The task is to find the biaxial strain in the (10-10) plane that brings the strain normal to the plane of CoPd (R-3m) to 0.680 %, within 0.100 %. Calculations with MACE-MPA-0 in MACE 0.3.16 answer it. We restrict the search to -1.5, -0.75, +0.75 and +1.5 %, since the setup allows runs at these settings only.

The first result is −0.605 %, at +0.75 %. The result so far is too low. Since a crystal that is stretched in a plane usually gets thinner across it, the search moves to −0.75 %, which gives 0.633 %. This is within the tolerance, so the search ends.